At which share of Si replaced by Sn does the lattice parameter a of SiGe (zinc blende) reach 5.731 Å, within 0.030 Å? We answer this with PBEsol calculations in CP2K 2026.2. Only a fixed set of settings can be used. These are 0, 25, 50, 75 and 100 %.

At 75 %, the first run gives 6.047 Å. We are above the target. To find the direction, we also run at 25 %. This gives 5.738 Å. This meets the target. The search is over after two runs.